It is to be found which of 10 crystals that contain titanium reaches a density of states near the Fermi level of 1.20 states/eV per atom to within 0.03 states/eV per atom. For this, WC calculations in FLEUR are run on one candidate at a time. Prior to these calculations, all structures were relaxed with PBEsol. Each candidate is listed below with its mean atomic mass, which was known beforehand.

```
candidate   structure  mean atomic mass (u)
TiFe        CsCl type                  51.9
TiFeO3            R3c                  30.3
TiW              Cmmm                 115.9
Ti2SiSn          Pmmm                  60.6
TiSi2            Fddd                  34.7
Ti3Al      Cu3Au type                  42.6
Ti4Cu3Ir       P4/mmm                  71.8
TiNbN2           C2/m                  42.2
Ti2N         I4_1/amd                  36.6
Ti6Si2B         P-62m                  39.4
```

For crystals that contain titanium, it is known from earlier results that a higher mean atomic mass mostly goes with a higher density of states near the Fermi level. Candidates are chosen with this in mind. A first calculation was made for TiW, giving 1.35 states/eV per atom. That is too high, so the next candidate should have a lower mean atomic mass: Ti4Cu3Ir, with a mean atomic mass of 71.8 u. It gives 1.18 states/eV per atom. For Ti4Cu3Ir, a value of 1.18 states/eV per atom was found, which meets the target of 1.20 states/eV per atom. The search took two runs.